The mean nearest-neighbour distance of InGaZnO4 (R3m) depends on the biaxial strain in the (11-20) plane. The aim is a value of 1.975 Å, within 0.002 Å. The runs use r2SCAN in VASP. Calculations are available only at -3, -2, -1 and 0 %.

The search starts at 0 %. The result is 1.986 Å. A result that is too high calls for a change of setting. The change is chosen because stretching a crystal usually moves its atoms apart. -1 % is taken next. It yields 1.975 Å. This value is close enough to the target. The search is complete.